At which biaxial strain in the (0001) plane would the effective hole mass of MoS2 (P6_3/mmc) come to 0.61 mₑ, within 0.01 mₑ? We answered this with LDA runs in CP2K. Runs were possible only at -2, -1, 0, +1 and +2 %.

We started at 0 %, which gave 0.66 mₑ.

The result exceeded the target. To find the direction, a second run followed at -2 %, which gave 0.78 mₑ.

Following a straight line through the previous two runs to about +0.8 %, we ran at the nearest setting, +1 %, and obtained 0.62 mₑ.

This met the target of 0.61 mₑ within the tolerance after three runs in total.